## Finding the biaxial strain in the (0001) plane at which Al2O3 (R-3c) reaches a target band gap

We want the biaxial strain in the (0001) plane at which Al2O3 (R-3c) has a band gap of 5.49 eV. A tolerance of 0.05 eV is allowed. The runs use LDA (VWN) in FLEUR. Geometry: relaxed with PBEsol before the calculations shown here. Only -2, -1, 0, +1 and +2 % can be used as settings.

The search begins at 0 %, where the value is 6.07 eV. The value is too high. We do not yet know the direction, so we try +1 %. This gives 5.77 eV. A straight line through the last two runs reaches the target at about +1.9 %. The nearest available setting is +2 %. It gives 5.46 eV. That is close enough to 5.49 eV. We stop here.